Search over strain along [11-20] under uniaxial stress for a chosen uniaxial stress of MoSeS (R3m)

This section looks for the strain along [11-20] under uniaxial stress that gives MoSeS (R3m) a uniaxial stress of 4.496 GPa, within 0.500 GPa. All runs use MACE-MPA-0+D3(BJ) in MACE. Calculations are available only at -2, -1, +1 and +2 %.

The search starts at -1 %. The result is -2.396 GPa.

A result that is too low calls for a change of setting. The change is chosen because more stretching needs more tensile stress. +2 % is taken next. It yields 4.193 GPa.

This value is close enough to the target. The search is complete.